### A crystal with a chosen shear modulus among crystals that contain phosphorus

The task in this entry is to find, among 8 crystals that contain phosphorus, one whose shear modulus is 157 GPa within 4 GPa. Each candidate is calculated separately with AM05 in SIESTA 5.4.2. From earlier calculations, the candidates have the mean nearest-neighbour distances shown here.

<table>
<tr><th>candidate</th><th>mean nearest-neighbour distance (Å)</th></tr>
<tr><td>NbP (I4_1md)</td><td>2.5170</td></tr>
<tr><td>AlP (zinc blende)</td><td>2.3788</td></tr>
<tr><td>Y2PS (P4/mmm)</td><td>2.7651</td></tr>
<tr><td>GaB3P4 (P-43m)</td><td>2.0526</td></tr>
<tr><td>Rb2Au6P2IBr (P3m1)</td><td>2.6110</td></tr>
<tr><td>BP (zinc blende)</td><td>1.9697</td></tr>
<tr><td>K4HgAsP (R3m)</td><td>2.9459</td></tr>
<tr><td>Al4AsP3 (P-4m2)</td><td>2.3947</td></tr>
</table>

Among crystals that contain phosphorus, a larger mean nearest-neighbour distance has mostly gone with a lower shear modulus in earlier results. I let this guide which candidate to try.

AlP comes first and gives 46 GPa. Too low. I therefore pick BP, whose mean nearest-neighbour distance is smaller at 1.9697 Å, and obtain 158 GPa. So this is the crystal the search was meant to find.